**On the thickness of a film with (100) faces at which SnSiO4 (Pmn2_1) attains a set electron affinity**

The thickness of a film with (100) faces is to be found at which SnSiO4 (Pmn2_1) has an electron affinity of 6.21 eV, within 0.04 eV. Calculations are done with PBE in Quantum ESPRESSO 7.5. The available settings are limited to 4.5, 6, 7.5 and 9 Å.

At 9 Å, the first result is 5.99 eV. An extreme setting was used first and produced a result below the target. Only one side of the range is left to search. 7.5 Å gave 6.00 eV. Progress was made in the right direction, but more is needed. A run at 6 Å gives 6.21 eV. This is within the tolerance of the target, and the search ends.